The question here is at which pressure the lattice parameter c of Sr2HfSnO6 (P4/mmm) reaches 8.070 Å, within 0.006 Å. We answer it with calculations using PET-MAD-S 1.6 in UPET. Results can be looked up for the settings 0, 2, 4 and 6 GPa, but not for any intermediate setting.

The search begins with a run at 0 GPa. The result is 8.145 Å.

We know that pressure usually shortens the lattice parameters. With the value too high, the next run uses 4 GPa and gives 8.083 Å.

That moved in the right direction but fell short, so we go on to 6 GPa and get 8.055 Å.

The closest result is 8.083 Å, obtained with 4 GPa. That setting and its neighbour form the pair 4 GPa and 6 GPa, whose results bracket 8.070 Å without either falling within the tolerance. A straight line between them meets the target at approximately 4.9 GPa.